# The longitudinal speed of sound of crystals that contain molybdenum and a search for a target value

Among 10 crystals that contain molybdenum, I look for one with a longitudinal speed of sound of 8.16 km/s, allowing 0.08 km/s either way. Each candidate is calculated separately with SevenNet-0 in SevenNet 0.13.0.

The table shows the mean nearest-neighbour distance of the candidates, taken from earlier calculations.

```
candidate,mean nearest-neighbour distance (Å)
TiTaMo (I4mm),2.77
CoRu4Mo3 (C2),2.49
WMoO6 (P4/mmm),1.93
V2Mo (P6_3/mmc),2.57
ZrTiMoN3 (I4mm),2.13
TaNbMo4 (F-43m),2.79
AlW2Mo3 (Pm),2.70
Mo2SiC (Pmn2_1),2.22
Mn2Mo (P6_3/mmc),2.45
NbPt6Mo (P-6m2),2.78
```

Earlier results on crystals that contain molybdenum link a larger mean nearest-neighbour distance to a lower longitudinal speed of sound in most cases, and I rely on that when picking candidates.

The first candidate is AlW2Mo3. Its longitudinal speed of sound comes out as 4.81 km/s. To bring the value up, I go to a crystal with a smaller mean nearest-neighbour distance: WMoO6 (1.93 Å). It gives 8.16 km/s. So this is the crystal the search was after, and I stop here.